Goal: a density of 7.219 g/cm³ for AuSi2N3 (Cmc2_1), within 0.020 g/cm³, by adjusting the biaxial strain in the (100) plane. Calculations: PET-OMat-S+D3(BJ), UPET 0.3.1. I have -1.2, 0, +1.2 and +2.4 % to choose from when setting up runs, and nothing in between.

The first run, at 0 %, gives 7.343 g/cm³. The result so far is too high. Since stretching a crystal usually lowers its density, I moved to +1.2 %, which gives 7.231 g/cm³. That is close enough to 7.219 g/cm³, so I ended the search here.